MgZnPI (P3m1): locating the pressure that yields a chosen band gap

Using PBEsol in VASP, runs on MgZnPI (P3m1) are made at several values of pressure until the band gap comes to 0.848 eV, within 0.020 eV. Only the settings 0, 2, 4 and 8 GPa were available for the calculations.

A first calculation was made at 0 GPa. It gave 0.770 eV.
Since the first run already sat at the end of the range and fell short of the target, the only settings left to test are on the opposite side. Setting 2 GPa was taken next and gave 0.843 eV.
The result agrees with the target of 0.848 eV within the tolerance, so no further runs are needed. The search took two runs.